We want the biaxial strain in the (100) plane at which Sr2CuWO6 (I4/m) has a volume per atom of 13.25 Å³, give or take 0.02 Å³. To find it we run CHGNet 0.3.0 calculations with the chgnet package. What we have to work with is a fixed set of settings, namely -1.5, -0.75, 0, +0.75 and +1.5 %.

Beginning at −0.75 %, the result is 12.91 Å³. What we have so far is too low. Physics helps here: stretching a crystal usually gives it more volume. Following that, the next setting is 0 %, and it gives 13.02 Å³. From the last two runs, a straight line suggests about +1.57 %. So +1.5 % is next, being the nearest we have, and it comes out at 13.25 Å³. This lands close enough to 13.25 Å³, so we are done after three runs.